# Locating the biaxial strain in its plane at which CrGeTe3 (single layer) reaches a target band gap

At which biaxial strain in its plane does the band gap of CrGeTe3 (single layer) reach 0.403 eV, within 0.030 eV? This is answered with PBEsol calculations in VASP. Runs are available only at -2.4, 0, +1.2 and +2.4 %.

Starting at 0 %, the calculation gives 0.187 eV. Below target, direction not yet known. A second run at +2.4 % yields 0.493 eV.

The last two runs, joined by a straight line, put the target near +1.7 %. The run at +1.2 %, the closest setting available, gives 0.346 eV. Result: no suitable setting. The target, 0.403 eV, is bracketed by +1.2 % and +2.4 %, which are adjacent among the available settings. Neither is within tolerance. The nearest value, 0.346 eV, comes from +1.2 %. Interpolating linearly gives about +1.7 %.

Complete run log, in sequence:

| strain (%) | band gap (eV) |
|---|---|
| 0 | 0.187 |
| 2.4 | 0.493 |
| 1.2 | 0.346 |